# Using the pressure to reach a given lattice parameter a for ZrGeO4 (P-4m2)

We look for the pressure that brings the lattice parameter a of ZrGeO4 (P-4m2) to 3.420 Å, with a tolerance of 0.003 Å, using PBEsol calculations in VASP. Calculations can only be run at the following settings: 0, 3, 6 and 12 GPa.

Starting at 0 GPa, we obtain 3.434 Å. Our value is too high. It is known that pressure usually shortens the lattice parameters, so the search continues with 6 GPa. This gives 3.408 Å. A straight line through the last two runs reaches the target at about 3.2 GPa. The nearest available setting is 3 GPa, which gives 3.420 Å. That is within the tolerance, so the search finishes after three runs.